Adjusting strain along [001] under uniaxial stress to reach a target volume per atom in LiCu2P2 (I4/mmm)

This search looks for the strain along [001] under uniaxial stress that brings the volume per atom of LiCu2P2 (I4/mmm) to 14.318 Å³ within 0.008 Å³. All runs use PET-OMat-S in UPET 0.3.1. At present, the calculations can be carried out at -1.2, 0, +1.2 and +2.4 % only.

The search begins at 0 %, which gives 14.376 Å³. Our value at this stage is too high, and stretching a crystal usually gives it more volume. The next setting is therefore -1.2 %, with a result of 14.320 Å³. That is close enough to 14.318 Å³, and the search stops after two runs.